**Target volume per atom in crystals that contain lead**

Goal: find one of 16 crystals that contain lead with a volume per atom of 23.53 Å³, within 0.90 Å³. Candidates are calculated one by one with PBE+D3 in CP2K.

The mean atomic mass is already known for each candidate:

| candidate | structure | mean atomic mass (u) |
|---|---|---|
| PbO | P4/nmm | 111.60 |
| GeSn2Pb3 | Imm2 | 155.27 |
| CaCu2PbSe4 | I-4 | 86.28 |
| MgGe2PbN4 | Cm | 54.10 |
| Al2GePbI2 | P3m1 | 97.93 |
| Cs2Pb2IBr2Cl3 | Fmmm | 107.33 |
| Li4PbSe2I2 | P4/mmm | 71.86 |
| LaPb3 | Cu3Au type | 190.13 |
| Ca4SnPbO8 | P2/m | 43.87 |
| SnPbO2 | P4mm | 89.48 |
| GePb3C2 | Imm2 | 119.71 |
| ZnPbTe2 | P3m1 | 131.94 |
| PbBi | CsCl type | 208.09 |
| Si4PbC5 | R3m | 37.96 |
| Zn5PbS6 | P3m1 | 60.54 |
| CdPbS2 | R-3m | 95.93 |

The search relies on a rule for crystals that contain lead. From earlier results, those with a higher mean atomic mass mostly show a larger volume per atom. Candidate 1 is SnPbO2, with a result of 19.77 Å³. This falls short. The next candidate, PbO, has a higher mean atomic mass of 111.60 u. Its result is 21.17 Å³. A straight line through the last two results points to a mean atomic mass of about 148.89 u. So GeSn2Pb3, with 155.27 u, is next. This gives 37.50 Å³. The last two results give a linear estimate: a mean atomic mass of about 117.91 u. Of the candidates left, GePb3C2 is closest, at 119.71 u. It gives 22.92 Å³. This is the crystal the search looked for.